## Matching a target volume per atom in GaP (R-3m) by varying the share of P replaced by N

The share of P replaced by N is sought at which the volume per atom of GaP (R-3m) reaches 20.3 Å³, within 0.4 Å³. This is answered by calculations with PBEsol in Quantum ESPRESSO 7.5. Available settings: 0, 16.7, 66.7, 83.3 and 100 %. No other settings can be run.

The starting point is 83.3 %. There, 13.1 Å³ is found.

The value is too low. Which way to go cannot be told from one run. A second run at 100 % gives 11.9 Å³.

The last step went the wrong way. So the next run is made on the other side, at 66.7 %. It gives 14.2 Å³.

The step went the right way. It fell short, so 0 % is taken next. It gives 20.2 Å³.

This is within the tolerance, and the search ends.